From a set of 10 crystals of four elements, a crystal with a Young's modulus of 69.5 GPa, within 4.0 GPa, is to be found. For this, PET-OMat-S calculations in UPET are carried out on one candidate after another. The following table gives, for each candidate, the mean nearest-neighbour distance taken from earlier calculations.

```
candidate	structure	mean nearest-neighbour distance (Å)
Al5Ni2Cu2Ir	Cm	2.45
KGdMo2O6	P4/mmm	2.17
CaMgFe4O8	R3m	2.01
CoNi2AuSn4	P2/m	2.58
BaNbMnAs2	I-4m2	2.75
CuAgPtSn	F-43m	2.79
Al2Ga2P3Cl3	C2	2.37
CoIrW5Mo	Pmm2	2.53
Al6CoNiRu	P-3m1	2.46
La2Zn3Ni4Ge3	P6/mmm	2.63
```

Among crystals of four elements, earlier results indicate that a larger mean nearest-neighbour distance mostly goes with a lower Young's modulus. The search uses this as a guide.

The search starts with La2Zn3Ni4Ge3, for which the calculation gives 112.5 GPa. To bring the result down, a candidate with a larger mean nearest-neighbour distance is needed. The next calculation is for CuAgPtSn, with a mean nearest-neighbour distance of 2.79 Å, and gives 40.5 GPa. A straight line through the last two results puts the target at a mean nearest-neighbour distance of about 2.73 Å. Of the remaining candidates, BaNbMnAs2 comes closest (2.75 Å), and it gives 71.0 GPa. With this result inside the tolerance, the search identifies this crystal as the one sought.